**Pressure required for a given bulk modulus of Al2O3 (R-3c)**

Question: at which pressure does the bulk modulus of Al2O3 (R-3c) reach 268.4 GPa, within 1.0 GPa? Calculations with PBEsol in VASP are used to answer it. The settings at which a run can be performed are 0, 1.5, 3, 4.5 and 6 GPa, and no intermediate values are available.

Starting point: 0 GPa, with a result of 243.9 GPa. Because the starting setting lies at the edge of the range and its result is too low, the remaining settings all lie on one side. Of these, 3 GPa is run next and yields 256.5 GPa. The last two runs define a straight line that meets the target at about 5.8 GPa. At 6 GPa, the nearest setting available, the result is 268.3 GPa. That lies within the tolerance, so no further run is needed. Total: three runs.

Below, the complete sequence of runs is given as a table, from first to last.

\begin{tabular}{lr}
\hline
pressure (GPa) & bulk modulus (GPa) \\
\hline
0 & 243.9 \\
3 & 256.5 \\
6 & 268.3 \\
\hline
\end{tabular}